**Screening of films with (110) faces by minimum direct gap**

Among 10 films with (110) faces, the aim is to find one whose minimum direct gap equals 1.2 eV to within 0.1 eV. Candidates are calculated one after another with HSE06 in the unnamed code.

Earlier calculations give the mean nearest-neighbour distance of each candidate, listed in the following table.

| candidate | crystal structure | film | mean nearest-neighbour distance (Å) |
|---|---|---|---|
| Ti3Pb2O8(110) | C2/m | 10.6 Å | 1.928 |
| TiO2(110) | Pbcn | 3.5 Å | 1.776 |
| SnO2(110) | Pbcn | 3.7 Å | 1.956 |
| Sr2MgSb2(110) | Cmc2_1 | 9.2 Å | 2.959 |
| Ca2Ge3O8(110) | C2/m | 10.3 Å | 1.870 |
| CdSiP2(110) | I-42d | 18.0 Å | 2.312 |
| AlWO4(110) | C2/m | 9.7 Å | 1.852 |
| ScTaO4(110) | P2/c | 7.3 Å | 1.879 |
| Ba4P2O(110) | Cmce | 13.0 Å | 2.810 |
| In2GeTe(110) | I-42d | 4.5 Å | 2.684 |

Among films with (110) faces, a larger mean nearest-neighbour distance mostly goes with a smaller value of minimum direct gap, according to earlier results. The search makes use of this.

The first candidate is AlWO4(110), with a minimum direct gap of 2.2 eV. To bring the value down, the next candidate is CdSiP2(110), with a larger mean nearest-neighbour distance of 2.312 Å. Its result is 1.9 eV. This result is too high, so the next candidate has a larger mean nearest-neighbour distance: In2GeTe(110), with 2.684 Å. It gives 1.8 eV. Because the result is too high, Ba4P2O(110) is calculated next. Its mean nearest-neighbour distance of 2.810 Å is larger, and it yields 1.4 eV. A straight line through the previous two results reaches the target at a mean nearest-neighbour distance of about 2.873 Å. Calculating Sr2MgSb2(110), the closest remaining candidate at 2.959 Å, gives 1.2 eV. This crystal fulfils the condition, which concludes the search.